Target: a lattice parameter a of 3.229 Å for ZrSiC2 (R3m), within 0.006 Å. The setting varied is pressure, and the lattice parameter a is calculated with LDA using Quantum ESPRESSO. Runs are available only at 0, 5, 10 and 20 GPa.

A first calculation at 0 GPa returns 3.261 Å. So far the value is too high, and pressure usually shortens the lattice parameters. On that basis 5 GPa is next. Outcome: 3.227 Å. That meets the target: at 5 GPa, the result is 3.227 Å, after two runs in total.